We want to know at what pressure the lattice parameter a of GaIn2Sb2As (P3m1) comes to 4.4385 Å, give or take 0.0080 Å. To find out, we run PBE in the unnamed code. The available settings are 0, 1.5, 3, 4.5 and 6 GPa. Nothing in between can be computed.

The first setting is 0 GPa, which gives 4.4915 Å.
A value that is too high has to be corrected, and because pressure usually shortens the lattice parameters, the correction means going to 3 GPa. That run gives 4.3989 Å.
From the last two runs, a linear estimate puts the target at roughly 1.7 GPa. We run at 1.5 GPa, as close as we can get, and obtain 4.4417 Å.
This value is close enough to the target, and we stop after three runs.